**Finding the strain along [111] under uniaxial stress that gives TiNiSi (half-Heusler) a chosen volume per atom**

At which strain along [111] under uniaxial stress does the volume per atom of TiNiSi (half-Heusler) reach 14.00 Å³, to within 0.01 Å³? Calculations with PBEsol in CP2K are used to find out. Runs are possible at -0.8, 0, +0.8 and +1.6 % and at no other settings.

The search starts at 0 %. The result there is 14.02 Å³. So far the result is too high. Given that stretching a crystal usually gives it more volume, the setting on the side indicated is −0.8 %, and it yields 13.96 Å³. The search ends without a setting that fits. Between −0.8 % and 0 %, which sit next to each other among the available settings, the results bracket 14.00 Å³ but both miss the tolerance. The nearer one is 0 %, giving 14.02 Å³, and a straight-line estimate places the target at about −0.27 %.